At which biaxial strain in the (11-20) plane does the minimum optical phonon frequency of Li2NbBiO6 (R-3) reach 120 cm⁻¹, within 2 cm⁻¹? PBEsol calculations in the unnamed code answer this. The answer is limited to the computed settings, which are -3, -2, -1 and 0 %.

First run: 0 %, giving 124 cm⁻¹.

Because the first run, at the end of the range, gave too high a value, all remaining candidates lie on one side. The next is -1 %, with a result of 113 cm⁻¹.

No available setting meets the target. The neighbouring settings -1 % and 0 % bracket 120 cm⁻¹, yet both results fall outside the tolerance. Setting 0 % comes closest with 124 cm⁻¹, and linear interpolation places the target near -0.4 %.